To find the biaxial strain in its plane at which AgBP2S6 (single layer) has a minimum optical phonon frequency of 20.3 cm⁻¹ (within 0.5 cm⁻¹), calculations were run with MACE-MPA-0 using MACE 0.3.16. Calculations exist at -1.5, -0.75, 0, +0.75 and +1.5 %. Settings in between were not run.

A first run is made at -0.75 %. It gives 29.7 cm⁻¹. Too high so far. A second point is needed to find the direction, and the run at +0.75 % gives 24.8 cm⁻¹. Drawing a straight line through the last two results puts the target near +2.13 %. The closest setting that can be used is +1.5 %, and it gives 20.6 cm⁻¹. This meets the target of 20.3 cm⁻¹ within the tolerance. The search took three runs in total.